This search looks for the biaxial strain in the (010) plane giving SrNb2C2 (P2/m) a strain normal to the plane of -1.766 %, with a tolerance of 0.200 %. Each run is a PBEsol calculation in Quantum ESPRESSO 7.5. Only -2, -1, +1 and +2 % are on offer as run settings.

A first calculation at -1 % comes out at 0.766 %.

Current result too high. Physically, a crystal that is stretched in a plane usually gets thinner across it. That points towards +2 %, which returns -1.752 %.

That is near enough to -1.766 %. Search finished after two runs.